We search 9 crystals of space group C2/m for a maximum zone-centre phonon frequency without LO shift of 641.1 cm⁻¹, within 10.0 cm⁻¹, calculating one candidate at a time with SevenNet-l3i5 in SevenNet. Earlier calculations already give the mean nearest-neighbour distance of each candidate, so we list them here.

| candidate | mean nearest-neighbour distance (Å) |
|---|---|
| Sc2FeRuO6 | 1.9660 |
| Sr2PtSO6 | 1.9033 |
| Zn2CdSnO4 | 2.1685 |
| Sc2CoRuO6 | 1.9986 |
| TlAu7O4 | 2.0850 |
| Zn13Cr | 2.5780 |
| Li2CdGeO4 | 1.9999 |
| ZrTi2VN4 | 2.0776 |
| Li7InO4 | 1.8795 |

Earlier results for crystals of space group C2/m show that those with a larger mean nearest-neighbour distance mostly have a lower maximum zone-centre phonon frequency without LO shift. We use that to pick which candidate to try.

1. We try Li7InO4 first and find 808.9 cm⁻¹.
2. Since we're above the target, we try ZrTi2VN4, with its larger mean nearest-neighbour distance of 2.0776 Å. It gives 636.5 cm⁻¹.

So this is the crystal we are looking for, and we stop after two runs.